**Finding the share of P replaced by N that gives AlP (zinc blende) a chosen entropy at 298 K**

The task is to find the share of P replaced by N at which AlP (zinc blende) has an entropy at 298 K of 17.8 J/(K·mol of atoms), within 0.4 J/(K·mol of atoms), using PBEsol in VASP. Calculations are available only at 0, 25, 50, 75 and 100 %.

The first run, at 100 %, gives 10.3 J/(K·mol of atoms). Too low at the end of the range: the first run leaves only one side to search. Running 75 % next gives 13.8 J/(K·mol of atoms). A linear estimate from the last two runs puts the target near 46 %. The closest available setting is 50 %, which gives 16.9 J/(K·mol of atoms). Since the last step fell short, the search moves on to 25 %, which gives 19.0 J/(K·mol of atoms). The target of 17.8 J/(K·mol of atoms) falls between the results for the adjacent settings 25 % and 50 %, and neither is within the tolerance. Interpolation gives about 39 %. Of the settings available, 50 % is closest, with 16.9 J/(K·mol of atoms).

Below, each run appears in the order in which it was made.

| share replaced (%) | entropy at 298 K (J/(K·mol of atoms)) |
|---|---|
| 100 | 10.3 |
| 75 | 13.8 |
| 50 | 16.9 |
| 25 | 19.0 |